I sought the strain along [001] under uniaxial stress at which the volume per atom of ZnCdSe2 (P-4m2) reaches 24.790 Å³ within 0.020 Å³, using Stillinger-Weber calculations in LAMMPS. Calculations can be carried out only at the following settings: -3, -2, -1 and 0 %.

I began at 0 % and obtained 25.111 Å³. Given that stretching a crystal usually gives it more volume, and that the value so far was too high, the appropriate next setting was -2 %. At this setting I found 24.899 Å³. A linear estimate from the last two runs places the target near -3.0 %. I therefore ran at -3 %, the closest setting available, and obtained 24.796 Å³. With this value inside the tolerance, I stopped the search after three runs in total.

Below, each of the runs described above appears in the order in which I performed it.

| strain (%) | volume per atom (Å³) |
|---|---|
| 0 | 25.111 |
| -2 | 24.899 |
| -3 | 24.796 |